The search concerns VB2 (P6/mmm): which biaxial strain in the (0001) plane gives a maximum zone-centre phonon frequency without LO shift of 972.0 cm⁻¹, within 5.0 cm⁻¹? It is carried out with PET-OMat-S in UPET. Runs can be performed at the following settings only: -2.4, -1.6, -0.8 and 0 %.

The search begins at 0 %, which gives 911.5 cm⁻¹. An extreme setting was used first and produced a result below the target. Only one side of the range is left to search. −0.8 % gave 941.9 cm⁻¹. A linear estimate from the last two runs puts the target near −1.59 %. The closest setting available is −1.6 %, which gives 973.8 cm⁻¹. This result lies within the tolerance, so no further runs are needed. Total: three runs.